Finding a crystal with a given change in volume per atom among potassium-doped crystals that contain oxygen

Among 10 potassium-doped crystals that contain oxygen, which one has a change in volume per atom of 1.76 %, within 0.30 %? To answer this, we calculate the change in volume per atom with r2SCAN in the unnamed code, one candidate after another. Each candidate's distance to the site's neighbours is available from earlier calculations. These values appear in the table that follows.

| candidate | crystal structure | defect | mean distance to neighbours (Å) |
|---|---|---|---|
| Li2O | antifluorite | K-doped, cell of 48 atoms | 2.338 |
| Na2H6SeSO10 | P1 | K-doped, cell of 40 atoms | 2.663 |
| SrWO4 | I4_1/a | K-doped, cell of 24 atoms | 2.702 |
| SrSiO3 | cubic perovskite | K-doped, cell of 40 atoms | 2.611 |
| BaMoO3 | cubic perovskite | K-doped, cell of 40 atoms | 2.849 |
| BaTe2O6 | Cmcm | K-doped, cell of 36 atoms | 3.056 |
| LiO | P6_3/mmc | K-doped, cell of 32 atoms | 2.297 |
| LiNbO3 | R3c | K-doped, cell of 40 atoms | 2.522 |
| RbCOF3 | P2_1/c | K-doped, cell of 48 atoms | 3.113 |
| Ba2CaWO6 | I4/m | K-doped, cell of 30 atoms | 3.017 |

We draw on earlier results for potassium-doped crystals that contain oxygen. In these, a larger distance to the site's neighbours usually comes with a smaller change in volume per atom. The search is guided accordingly.

The search starts with K-doped BaMoO3, which gives -0.98 %. This is too low. The next candidate should have a smaller distance to the site's neighbours. We take K-doped SrWO4, with a distance to the site's neighbours of 2.702 Å. It gives 1.96 %. This is the crystal we were looking for.